For SiGe (zinc blende), we search for the thickness of a hydrogen-capped film with (110) faces that brings the electron affinity to 3.34 eV, allowing a deviation of 0.02 eV. All runs use PBE in CP2K. Only the following settings are available for runs: 5.9, 9.8, 13.8 and 17.7 Å.

The run at 5.9 Å comes first and gives 3.13 eV.

An initial calculation at the limit of the range gave a value below the target. Only settings in one direction are therefore left, and 9.8 Å follows with 3.35 eV.

The value falls within the tolerance, so no further runs are needed. In all, the search took two runs.